# SiO2 (rutile): finding the share of Si replaced by Ge that gives a chosen lattice parameter a

We want to find the share of Si replaced by Ge at which SiO2 (rutile) has a lattice parameter a of 4.361 Å, allowing a tolerance of 0.010 Å. The calculations use MACE-MPA-0 in MACE 0.3.16. The calculations are restricted to the following settings: 0, 25, 50, 75 and 100 %.

We begin at 75 %, which yields 4.418 Å. Because the value lies above the target and the direction is not yet known, we add a run at 100 %. It yields 4.480 Å.

A straight line through the last two runs reaches the target at about 52 %. The nearest available setting is 50 %, which gives 4.359 Å. This is within the tolerance of the target, so the search ends here.